Target: a lattice parameter a of 5.530 Å for ZrSiO4 (R-3m), within 0.008 Å. Calculations with rigid-ion Morse in LAMMPS 22 Jul 2025 search over pressure. Runs can be made at 0, 2, 4 and 6 GPa and at no other settings.

The search starts at 0 GPa and gets 5.652 Å.

The value so far is too high. Since pressure usually shortens the lattice parameters, the next run uses 4 GPa, which gives 5.535 Å.

This is within tolerance of the target, 5.530 Å, and the search ends after two runs.